Finding the right strain along [100] under uniaxial stress for a chosen minimum direct gap in Mg2ZnCdSe4 (Pm)

The goal is a minimum direct gap of 1.555 eV for Mg2ZnCdSe4 (Pm), give or take 0.010 eV. The question is what strain along [100] under uniaxial stress gets there. We use revPBE calculations in GPAW 26.7.0 to find out. The atom positions and cell shapes come from an earlier relaxation with PBE. Runs were possible at a fixed set of settings only. These were -2, -1, 0, +1 and +2 %.

A first calculation at +2 % gives 1.530 eV.

A value that is too low at an end of the range leaves just one direction to go. So the search moves to 0 %. This run gives 1.627 eV.

One result is above the target and the other below, at 0 % and +2 %. A run at +1 %, in between, gives 1.581 eV.

Between +1 % and +2 % there are no other settings to try. Their results fall on either side of 1.555 eV, but neither is close enough. The nearer one is +2 %, which gives 1.530 eV. A straight line between the two results crosses the target at about +1.5 %.